### Data for crystals that contain antimony: locating a given maximum zone-centre phonon frequency without LO shift

Which of 12 crystals that contain antimony has a maximum zone-centre phonon frequency without LO shift of 761.15 cm⁻¹, within 30.00 cm⁻¹? To answer this, the maximum zone-centre phonon frequency without LO shift is calculated for one candidate at a time with vdW-DF-C09 in SIESTA. Values of the volume per atom for all candidates, obtained in earlier calculations, are collected in the table below.

| candidate | volume per atom (Å³) |
|---|---|
| BiSb (R3m) | 33.10 |
| AlBSbN (P-6m2) | 16.49 |
| AlGa2SbAs2 (P3m1) | 25.52 |
| BSbP2 (P3m1) | 17.91 |
| InBSbP (R3m) | 22.12 |
| LiSbSO (R3m) | 16.12 |
| Li2SbPO6 (R-3) | 9.06 |
| Li2VSbO6 (R-3) | 9.93 |
| RuSb2 (Pnnm) | 21.65 |
| Li2NbSbO6 (R-3) | 10.70 |
| B2SbN (P-6m2) | 14.81 |
| Ga2InSbAs2 (P3m1) | 27.27 |

For crystals that contain antimony, previous results indicate that the volume per atom and the maximum zone-centre phonon frequency without LO shift tend to move in opposite directions, a larger volume per atom mostly accompanying a lower maximum zone-centre phonon frequency without LO shift. The next candidate is chosen with this in mind. First, AlGa2SbAs2 is calculated, giving a maximum zone-centre phonon frequency without LO shift of 364.06 cm⁻¹. That falls short, so the next candidate is LiSbSO, with a smaller volume per atom of 16.12 Å³. The calculation gives 355.41 cm⁻¹. With LiSbSO the result moves the wrong way, so the volume per atom is only a rough guide. The search continues from here. Since the result falls short of the target, Li2SbPO6 is chosen next for its smaller volume per atom of 9.06 Å³. Its value is 775.60 cm⁻¹. Being within the tolerance, this crystal satisfies the search, and no further candidates are examined.